At what share of As replaced by Sb does the lattice parameter c of Al4AsP3 (R3m) reach 38.478 Å, within 0.050 Å? Calculations with SevenNet-0 in SevenNet answer this. Each run must use one of the listed settings. These are 0, 33.3, 66.7 and 100 %.

We start at 66.7 %. The result is 39.040 Å. Above target. To learn which way to move, a second run is made at 100 %. It gives 39.519 Å. By a straight line through the last two points, the target lies at about 28 %. The run at 33.3 %, the nearest setting, gives 38.694 Å. Still short of the target. Going further, to 0 %, gives 38.460 Å. This is within the tolerance. The search ends.

The table below lists every run described above, in the order in which it was made.

| share replaced (%) | c (Å) |
|---|---|
| 66.7 | 39.040 |
| 100 | 39.519 |
| 33.3 | 38.694 |
| 0 | 38.460 |